# Pressure as a handle on the lattice parameter a of Ga4PN3 (P-43m)

For Ga4PN3 (P-43m), the task is to tune the pressure until the lattice parameter a is 4.745 Å to within 0.007 Å. The calculations were done with PBE in VASP. For reference, the setup only allows runs at 0, 5, 10 and 15 GPa.

At 0 GPa, the first calculation comes out at 4.800 Å. As the value is too high and pressure usually shortens the lattice parameters, the search shifts to 10 GPa. That run gave 4.697 Å. Going by a straight line through the previous two points, the target should be near 5.3 GPa. At 5 GPa, the nearest setting on offer, the result is 4.745 Å. That sits within the tolerance of the target, so no further runs are needed. Total: three runs.